Target density among crystals of space group P4/nmm

The question here is which of the 11 crystals of space group P4/nmm comes to a density of 9.27 g/cm³, to within 0.10 g/cm³. Calculations are done one candidate at a time, with vdW-DF-C09 in SIESTA. For reference, the mean atomic mass of every candidate is given below.

```
candidate	mean atomic mass (u)
SrPbH4	50
SrPbCl4	73
TiCd	80
SrIF	78
SnPbO2	89
SrBrF	62
WO3	58
PbO	112
SrClF	47
KLiTe	58
GeSnO2	56
```

Earlier work on crystals of space group P4/nmm suggests that their mean atomic masses and densities mostly rise together, a higher mean atomic mass going with a higher density. That guided the selection here.

The search begins with WO3, whose density comes out at 6.88 g/cm³.

As the result falls short of the target, the next candidate has a higher mean atomic mass. TiCd (80 u) yields 7.30 g/cm³.

To bring the value up, a candidate with a higher mean atomic mass is needed. PbO, whose mean atomic mass is 112 u, gives 9.28 g/cm³.

That matches 9.27 g/cm³ closely enough, so the search stops after three runs.